Among 12 crystals of space group F-43m, one with a formation energy of -0.708 eV/atom, within 0.100 eV/atom, is wanted. Calculations with PBE in CP2K treat one candidate at a time.

Previous calculations supply the mean nearest-neighbour distance for all candidates. They are listed below.

| candidate | mean nearest-neighbour distance (Å) |
|---|---|
| LaTiAlSnO6 | 2.088 |
| BaSrZrNbO6 | 2.233 |
| BaNaTiBiO6 | 2.184 |
| ZnSO4 | 1.561 |
| TaPbSbO6 | 2.076 |
| MgIn4CdO8 | 2.176 |
| ZrTiO4 | 1.846 |
| Ga2AsP | 2.422 |
| CuIr2P2I2 | 2.431 |
| VAl4HgSe8 | 2.570 |
| AlNiCuPt | 2.578 |
| SrTaSbO6 | 2.070 |

In earlier results for crystals of space group F-43m, the mean nearest-neighbour distance and the formation energy mostly rise together, so a larger mean nearest-neighbour distance points to a higher formation energy. This rule informs the choice. A first calculation for SrTaSbO6 gives a formation energy of -2.298 eV/atom. The result falls short of the target. We therefore turn to VAl4HgSe8, whose mean nearest-neighbour distance of 2.570 Å is larger. Its value is -0.672 eV/atom. This meets the target of -0.708 eV/atom within the tolerance. The crystal sought has been found after two runs.